An effective electron mass of 1.20 mₑ, within 0.01 mₑ, is to be found among 12 crystals that contain gallium. Calculations with PBEsol in SIESTA are carried out for one candidate at a time. Earlier calculations provide the band gap for every candidate. These values are collected in the following table.

| candidate | band gap (eV) |
|---|---|
| Al2Ga2BiAs3 (Fmm2) | 0.32 |
| Ga2InP3 (C222_1) | 1.33 |
| AlGaAsP (Pmm2) | 1.18 |
| Sc2AlGa2N5 (C2/m) | 1.20 |
| Ga2BAs2P (Imm2) | 0.33 |
| Ga3InN4 (P3m1) | 0.68 |
| Al4GaInN6 (Cm) | 2.43 |
| Ga4InN5 (R3m) | 0.61 |
| MgGaInTe4 (I-4) | 1.25 |
| Sr2TaGaO6 (P4/mcc) | 3.17 |
| LiGaO2 (I4_1/amd) | 3.07 |
| GaCuS2 (I-42d) | 1.02 |

Earlier results for crystals that contain gallium show that those with a larger band gap mostly have a larger effective electron mass. This is used to guide the choice of candidates.

A value of 0.11 mₑ results for Ga3InN4, the first candidate.

This result is too low, so a crystal with a larger band gap is taken next: Sr2TaGaO6, with a band gap of 3.17 eV. It gives 1.21 mₑ.

The result lies within the tolerance of the target, so this is the crystal that was looked for, and the search is concluded after two runs.